I ask at which biaxial strain in the (0001) plane the Fermi velocity of CoAg3 (P-6m2) reaches 4.33 ×10⁵ m/s, within 0.02 ×10⁵ m/s, and answer this with RPBE calculations in SIESTA. For the crystal structures, I relied on a prior relaxation performed with PBE. I could only run calculations at -2, -1, 0, +1 and +2 %, so the answer is restricted to these settings.

My first run, at +1 %, gives 4.45 ×10⁵ m/s. The value so far exceeds the target. To find the right direction, I make a second run at 0 % and find 4.56 ×10⁵ m/s. A linear estimate from the last two points gives about +2.1 %. I therefore run at +2 %, the nearest available setting, and get 4.32 ×10⁵ m/s. This matches the target of 4.33 ×10⁵ m/s within the tolerance, so I stopped the search after three runs.

All calculations described above appear in the following table, in the order they were made.

| strain (%) | mean Fermi velocity (×10⁵ m/s) |
|---|---|
| 1 | 4.45 |
| 0 | 4.56 |
| 2 | 4.32 |